**Density of TiWO4 (Cmmm) as a function of strain along [010] under uniaxial stress**

The aim is to find the strain along [010] under uniaxial stress at which the density of TiWO4 (Cmmm) reaches 7.479 g/cm³, within 0.008 g/cm³. This is determined by calculations with PET-MAD-S 1.6 in UPET. The set of admissible settings is restricted to 0, +1, +2 and +3 %.

The first run, at 0 %, gives 7.587 g/cm³. At this stage the result is too high. It is known that stretching a crystal usually lowers its density. The search therefore moves to +1 %, where the calculated value is 7.536 g/cm³. The straight line through the two latest results crosses the target at about +2.1 %. Accordingly, the next run is made at +2 %, the closest available setting. It gives 7.483 g/cm³. This is sufficiently close to 7.479 g/cm³, and the search concludes at this point.